I looked for the share of S replaced by O at which the density of BeS (zinc blende) reaches 3.04 g/cm³, within 0.03 g/cm³, by calculating it with PBEsol in the unnamed code. Only 0, 25, 75 and 100 % can be used as settings.

I started at 0 %, which gives 2.41 g/cm³.

The value from the first run, taken at an end of the range, was too low. The settings left to try all lie on the same side of it. Of these, 25 % is next, with a result of 2.55 g/cm³.

The last step went in the right direction but not far enough, so I continued to 75 %. It gives 2.82 g/cm³.

Since the last step did not go far enough, I moved on to 100 % and obtained 3.03 g/cm³.

This is within the tolerance of the target, so I stopped the search here.